## Searching crystals that contain niobium for a wanted mean nearest-neighbour distance

Among 14 crystals that contain niobium, we looked for one with a mean nearest-neighbour distance of 1.96 Å, within 0.02 Å. The mean nearest-neighbour distance was calculated with r2SCAN in the unnamed code, candidate by candidate.

The mean atomic mass did not need calculating. It was known for all candidates, as follows.

```
candidate   structure  mean atomic mass (u)
Nb2CoSi2         Immm                    60
NbCu3Se4        P-43m                    75
TiTaNbC3         I4mm                    60
Ta2NbP3         P-62c                    91
TaNb3Se8         Cmmm                    91
KNaNb2O6          R3m                    34
Ti2NbGe6         C222                    69
ZrTa2Nb2N5     I4/mmm                    71
KScNb2O6       P4/mmm                    37
NbVMo2         P4/mmm                    84
NbCoSi2          Pmmm                    52
Hf2NbN           Cmmm                   116
YNbO4          P4/nbm                    41
SrNb2PbO6       I-42m                    58
```

Among crystals that contain niobium, a higher mean atomic mass had mostly gone with a larger mean nearest-neighbour distance in earlier results. We used this to choose.

ZrTa2Nb2N5 was calculated first. The mean nearest-neighbour distance was 2.20 Å. Above the target. A crystal with a lower mean atomic mass was needed. We took YNbO4 (41 u), which gave 1.96 Å. That was within the tolerance, so this crystal was the one sought. No more crystals were tried.